Films that contain arsenic: a search by electron affinity

Among 11 films that contain arsenic, which one has an electron affinity of 4.008 eV, within 0.040 eV? I find out with LDA calculations in GPAW, one crystal at a time. I took crystal structures that had already been relaxed with r2SCAN.

The table below lists the band gap of each candidate, taken from earlier calculations.

| candidate | crystal structure | film | band gap (eV) |
|---|---|---|---|
| KSnAs(10-10) | P6_3mc | 7.1 Å | 0.363 |
| Al3SbAs2(110) | – | 12 Å, Sb at the surface | 0.488 |
| Ga3In3Sb2As4(010) | Cm | 12.8 Å | 0.478 |
| Ga3AlAs4(11-20) | P3m1 | 8.0 Å | 1.447 |
| CuSiAsS(11-20) | R3m | 9.4 Å | 0.313 |
| Ga2BSbAs2(11-20) | P3m1 | 9.7 Å | 0.584 |
| RbPb2AsBr2(11-20) | P-6m2 | 8.6 Å | 0.726 |
| SbAs(11-20) | R3m | 10.1 Å | 0.172 |
| AlGaSbAs(11-20) | R3m | 4.2 Å | 1.524 |
| GaAs(001) | Pa-3 | 7.1 Å | 1.319 |
| Ga2InSbAs2(11-20) | P3m1 | 8.5 Å | 0.823 |

For films that contain arsenic, a larger band gap has mostly gone with a smaller electron affinity in earlier results, and this guides my choice.

For AlGaSbAs(11-20), the first candidate, I get an electron affinity of 3.732 eV.

I need a higher value, so I go to a crystal with a smaller band gap. For GaAs(001), with 1.319 eV, I get 4.064 eV.

I draw a straight line through the last two points and read off a band gap of about 1.354 eV. Among those left, Ga3AlAs4(11-20) (1.447 eV) is nearest, and I get 3.951 eV.

After three runs, I have not found the crystal I am looking for. The results so far and the rule that guided the search put its band gap between 1.319 eV and 1.447 eV, but none of the candidates I have not yet tried falls in that range. The closest result was for GaAs(001), at 4.064 eV.